At which shear strain between [010] and [100] does the mean nearest-neighbour distance of PtIrSi2 (Pmc2_1) come to 2.403 Å, within 0.001 Å? Calculations with PBEsol, run in VASP, are used to settle this. No runs can be made between the listed settings, which are 0, +1.8, +3.6 and +5.4 %.

A first calculation at 0 % yields 2.408 Å. With the starting setting at the edge of what is available and its result above the target, the search can only proceed in one direction. It moves to +1.8 %, where the calculation returns 2.402 Å. The value is close enough to the target, and the workflow ends the search at this point.